**Searching crystals of space group C2/m for a given minimum direct gap**

One at a time, 10 crystals of space group C2/m are calculated with r2SCAN+D3(BJ) in the unnamed code until one has a minimum direct gap of 3.03 eV, within 0.06 eV. Before these calculations, each structure was relaxed using r2SCAN. The candidates, with their known mean atomic mass:

```
candidate   mean atomic mass (u)
YSc2In2N5                   47.8
LaMg2TaO6                   46.4
Ga2O3                       37.5
Sc2AlIn2N5                  41.7
Y2ScAg3O6                   53.5
Bi4AsIO4                   110.2
Y2ScAu3O6                   75.8
SnO2                        50.2
TiO2                        26.6
Y2ScCu3O6                   42.5
```

For crystals of space group C2/m, earlier results link a higher mean atomic mass with a smaller minimum direct gap in most cases. That trend steers the choice of candidate.

The search starts with Y2ScAg3O6, whose minimum direct gap comes out at 2.79 eV.

Too low. The next candidate should have a lower mean atomic mass, so YSc2In2N5 (47.8 u) is tried. It gives 1.88 eV.

This breaks the rule of thumb, as YSc2In2N5 lies further from the target. Mean atomic mass is not everything, so the search carries on. Since the value is too low, Ga2O3 is chosen for its lower mean atomic mass of 37.5 u. Its result is 3.05 eV.

The crystal matches the target of 3.03 eV, so no further crystals need checking.